Using VASP 6.6.1 with PBEsol, we search for the pressure that brings the density of WSnO5 (I4mm) to 4.847 g/cm³ within 0.070 g/cm³. The accessible settings are restricted to 0, 5, 10, 15 and 20 GPa.

The first run, at 10 GPa, gives 5.321 g/cm³. 0 GPa is chosen next because the value is too high and pressure raises the density. This run gives 4.856 g/cm³. This lies within the tolerance, and the search ends after two runs.